# Finding the biaxial strain in the (001) plane that gives KLaSn2O6 (I-42m) a chosen band gap

We want to find the biaxial strain in the (001) plane at which KLaSn2O6 (I-42m) has a band gap of 1.56 eV, give or take 0.03 eV. To get there we run PBEsol calculations in VASP. The settings we can run are -2, -1, 0, +1 and +2 %, and those are the only ones available to us.

Starting at 0 %, we get 1.69 eV. That is too high, and from one run we can't tell which way to go. So we try −2 % as well, which gives 1.96 eV. From the last two runs, a linear estimate says about +1.0 %. We go to +1 %, as close as we can get, and the result is 1.56 eV. This result is close enough to the target of 1.56 eV, which ends the search.